**Which biaxial strain in the (11-20) plane gives TiCrC2 (R-3m) the wanted mean nearest-neighbour distance**

Using Quantum ESPRESSO 7.5 with PBEsol, we vary the biaxial strain in the (11-20) plane for TiCrC2 (R-3m) until its mean nearest-neighbour distance comes to 2.039 Å, within 0.002 Å. Runs are possible only at -1.6, -0.8, 0, +0.8 and +1.6 %, so the answer is limited to these settings.

The first run, at 0 %, gives 2.057 Å. The current result is too high, and stretching a crystal usually moves its atoms apart. The search accordingly continues with -1.6 % and obtains 2.023 Å. A linear estimate from the last two runs puts the target near -0.85 %. We run at -0.8 %, the closest available setting, and obtain 2.040 Å. With this, the target is met and the search is complete.